### Search over the strain along [1-100] under uniaxial stress for a target mean nearest-neighbour distance of Ti (P6/mmm)

The aim is a mean nearest-neighbour distance of 2.719 Å for Ti (P6/mmm), within 0.002 Å. The strain along [1-100] under uniaxial stress required is searched for with spline MEAM in LAMMPS 22 Jul 2025. No settings other than -2.4, -1.2, 0, +1.2 and +2.4 % were considered in the runs.

At +1.2 %, the first run yields 2.715 Å. So far the value is too low. +2.4 % is tried next, since stretching a crystal usually moves its atoms apart. It gives 2.720 Å. The target of 2.719 Å is met within the tolerance, and the search is stopped. For exactly 2.719 Å, interpolation between the runs suggests a setting of about +2.16 %.